We want to find, among 8 crystals of space group C2/c, a crystal with a minimum direct gap of 3.519 eV, allowing 0.070 eV either way. The minimum direct gap is calculated for one candidate after another with PBE in Quantum ESPRESSO 7.5. The following table collects the volume per atom of each candidate from earlier calculations.

```
candidate	volume per atom (Å³)
NaLiC2	15.1
Li2PbO2	15.0
GeO2	16.6
SiO2	15.5
LiNbO3	12.4
BaC2	23.7
Li2ZrO3	10.4
Na2PbO2	20.4
```

For crystals of space group C2/c, earlier results suggest that a larger volume per atom usually goes with a smaller minimum direct gap. This helps us decide which candidate to try.

We start with GeO2. The calculation gives 3.409 eV. Since the value falls short, we look for a smaller volume per atom. NaLiC2 has 15.1 Å³, and its result is 3.525 eV. This is within the tolerance of the target, so this crystal is the one we were looking for.